To identify, among 14 crystals of space group Imm2 that contain antimony, a crystal with a density of 4.74 g/cm³ to within 0.08 g/cm³, rev-vdW-DF2 calculations in CP2K are carried out for one candidate after another.

The table below gives the mean atomic mass of each candidate, which is known in advance.

\begin{tabular}{lr}
\hline
candidate & mean atomic mass (u) \\
\hline
Al3In2Sb5 & 91.9 \\
Al3Ga2Sb5 & 82.9 \\
In3SbAs2 & 102.7 \\
AlIn2Sb3 & 103.7 \\
Ga3SbAsP & 72.8 \\
AlIn4Sb4As & 104.8 \\
InSbTe2Se & 114.2 \\
Ga2InSb3 & 103.3 \\
Al3SbAsP & 51.4 \\
GaIn2Sb3 & 110.8 \\
GeSb2Te2Se2 & 104.2 \\
NbSbI4Cl4 & 86.4 \\
Ga3SbAs2 & 80.1 \\
BiSbTe2Se & 133.0 \\
\hline
\end{tabular}

In earlier results for crystals of space group Imm2 that contain antimony, the mean atomic masses and densities have mostly risen together, a higher mean atomic mass usually meaning a higher density. The selection follows this pattern.

First in line is GaIn2Sb3, with a calculated density of 5.36 g/cm³. To lower the result, a candidate with a lower mean atomic mass is needed, and Al3In2Sb5 (91.9 u) is calculated next, giving 4.70 g/cm³. As the value lies within the tolerance of the target, this crystal is the one sought, found after two runs.